Minimum direct gap of crystals of space group Cm: screening for a target value

Target: minimum direct gap of 1.22 eV, within 0.10 eV, among 12 crystals of space group Cm. Method LDA, program CP2K, one candidate per run. The crystal structures had been relaxed beforehand with r2SCAN.

For every candidate the mean atomic mass is known beforehand. It is given below.

```json
[
  {"candidate": "CaMg2ZnCd2O6", "mean atomic mass (u)": 40},
  {"candidate": "ScAl2B5P8", "mean atomic mass (u)": 25},
  {"candidate": "ScAl2B5N8", "mean atomic mass (u)": 17},
  {"candidate": "Zr2TiGeO8", "mean atomic mass (u)": 36},
  {"candidate": "Y2Sc3Al3N8", "mean atomic mass (u)": 32},
  {"candidate": "ScAl2B5As8", "mean atomic mass (u)": 47},
  {"candidate": "MgVAsO6", "mean atomic mass (u)": 27},
  {"candidate": "Zn5HgTe6", "mean atomic mass (u)": 108},
  {"candidate": "Si2GeC5", "mean atomic mass (u)": 24},
  {"candidate": "Al2GaInN4", "mean atomic mass (u)": 37},
  {"candidate": "Al2In3As5", "mean atomic mass (u)": 77},
  {"candidate": "K2Na2H4SeS3", "mean atomic mass (u)": 25}
]
```

Previous results show that, for crystals of space group Cm, the mean atomic masses and minimum direct gaps mostly move in opposite directions: a higher mean atomic mass goes with a smaller minimum direct gap. The choice was made accordingly.

1. The search begins with ScAl2B5As8, which gives 0.21 eV.
2. Since the result is too low, ScAl2B5N8 follows, its mean atomic mass being lower at 17 u. It gives 2.65 eV.
3. From a straight line through the latest two points, a mean atomic mass of about 35 u is expected. Zr2TiGeO8 (36 u) is calculated next: 2.85 eV.
4. Contrary to expectation, Zr2TiGeO8 lies further from the target. So the mean atomic mass alone does not decide the outcome, and the search goes on. Since the result is too high, CaMg2ZnCd2O6 follows, its mean atomic mass being higher at 40 u. It gives 1.16 eV.

With this result the search ends, since this crystal is the one being looked for.